## On the strain along [100] under uniaxial stress required for a prescribed volume per atom of TaVO5 (P2_1/m)

At which strain along [100] under uniaxial stress does the volume per atom of TaVO5 (P2_1/m) attain 13.38 Å³, within a tolerance of 0.01 Å³? This question is addressed by PET-OMat-S calculations in UPET 0.3.1. In the present work, only the settings -1, -0.5, 0, +0.5 and +1 % were accessible to calculation.

We begin at 0 %, which gives 13.33 Å³. The current value is too low. As stretching a crystal usually gives it more volume, the appropriate next setting is +0.5 %, for which the calculation returned 13.38 Å³. The result agrees with the target of 13.38 Å³ within the tolerance, which concludes the search.